## Setting the lattice parameter c of SiGePbC (R3m) through the choice of pressure

Find the pressure for which the lattice parameter c of SiGePbC (R3m) is 23.1672 Å, to within 0.1000 Å. The lattice parameter c comes from SevenNet-l3i5 calculations in SevenNet. The available settings are 0, 4, 8 and 16 GPa. There are no runs at any other setting.

At 0 GPa, the result is 25.4804 Å. We know that pressure usually shortens the lattice parameters. With the current value too high, that points to 4 GPa, and the run there gives 24.7014 Å.

On a straight line through the last two results, the target sits at about 11.9 GPa. At 8 GPa, the nearest setting, we get 24.0802 Å. A straight line through the last two runs reaches the target at about 13.9 GPa. The nearest available setting is 16 GPa, which gives 23.2069 Å. Inside the tolerance. The search finishes after four runs.